Searching crystals of space group P3m1 that contain sulfur for a given maximum zone-centre phonon frequency without LO shift

Question: which of 11 crystals of space group P3m1 that contain sulfur has a maximum zone-centre phonon frequency without LO shift of 285.73 cm⁻¹, within 10.00 cm⁻¹? The maximum zone-centre phonon frequency without LO shift is calculated with PBEsol in VASP 6.6.1, one candidate at a time. Table: mean nearest-neighbour distance for each candidate, from earlier calculations.

| candidate | mean nearest-neighbour distance (Å) |
|---|---|
| Zn3Se2S | 2.38 |
| CuAsS2 | 2.31 |
| Zn3HgS4 | 2.34 |
| CdCuS2 | 2.34 |
| BeSnSeS | 2.36 |
| LaYS3 | 2.76 |
| CaZn2SeS2 | 2.39 |
| CaZn3SeS3 | 2.37 |
| Hg4TeSe2S | 2.64 |
| Zn2Be2SeS3 | 2.20 |
| Cd4TeS3 | 2.56 |

Guide: among crystals of space group P3m1 that contain sulfur, earlier results link a larger mean nearest-neighbour distance with a lower maximum zone-centre phonon frequency without LO shift in most cases.

1. For CdCuS2, the first candidate, the maximum zone-centre phonon frequency without LO shift is 319.03 cm⁻¹.
2. The result is above the target. A larger mean nearest-neighbour distance is needed, so CaZn2SeS2 (2.39 Å) comes next and gives 350.52 cm⁻¹.
3. Against the rule of thumb, the result for CaZn2SeS2 lies further from the target. Mean nearest-neighbour distance alone does not decide the outcome, and the search goes on. To lower the result, the next crystal has a larger mean nearest-neighbour distance: Cd4TeS3, 2.56 Å, giving 289.63 cm⁻¹.

With this result the target 285.73 cm⁻¹ is met, and this crystal is the answer.